### Which share of Hf replaced by Ti brings HfSe2 (CdI2 type) to the target lattice parameter c?

Here we search for the share of Hf replaced by Ti at which the lattice parameter c of HfSe2 (CdI2 type) equals 6.17 Å to within 0.01 Å, using r2SCAN+D3(BJ) in VASP 6.6.1. The settings we can compute are limited to 0, 25, 50, 75 and 100 %.

To begin with, we calculate at 75 % and get 6.07 Å. That is too low, and one run does not tell us which way to go, so we try a second run at 100 %. It gives 6.04 Å. This went in the wrong direction, so we switch to 25 % on the other side, which gives 6.15 Å. Drawing a straight line through the last two results puts the target at about 11 %. We run at 0 %, the closest setting available, and get 6.20 Å. The search ends without a match. Results for 0 % and 25 %, two neighbouring settings, fall on either side of 6.17 Å, and neither is close enough. The nearest is 25 %, which gave 6.15 Å. Interpolating linearly between them gives about 15 % for the target.

Below is the full list of runs described so far, in the order in which they were made.

| share replaced (%) | c (Å) |
|---|---|
| 75 | 6.07 |
| 100 | 6.04 |
| 25 | 6.15 |
| 0 | 6.20 |